The uniaxial stress of VWC (Pmn2_1) should come to 5.65 GPa, within 0.60 GPa. The strain along [100] under uniaxial stress that achieves this is sought with PBE in GPAW. The available settings are -1.6, -0.8, +0.8 and +1.6 %, and nothing in between can be run.

Starting at +0.8 % yields 2.99 GPa. The value so far is too low. Since more stretching needs more tensile stress, the next setting is +1.6 %. It gives 5.93 GPa. Close enough to 5.65 GPa. The search stops after two runs.